Density of NaRhO2 (R-3m) as a function of share of Na replaced by Li

Aim: to find the share of Na replaced by Li at which the density of NaRhO2 (R-3m) reaches 5.88 g/cm³, within 0.01 g/cm³. Method: PBE calculations in VASP 6.6.1. The available settings are limited to 0, 33.3, 66.7 and 100 %, and each run uses one of these.

First setting: 100 %. Result: 6.08 g/cm³.
The first run used an end setting of the range and its result was too high, so only settings on one side remain. The next is 66.7 %, which gives 5.97 g/cm³.
On a linear estimate the target lies at about 39 %. Of the settings available, 33.3 % is nearest. It gives 5.90 g/cm³.
Not far enough yet. The next setting, 0 %, lies further in the same direction and returns 5.88 g/cm³.
With this result inside the tolerance, the search is concluded.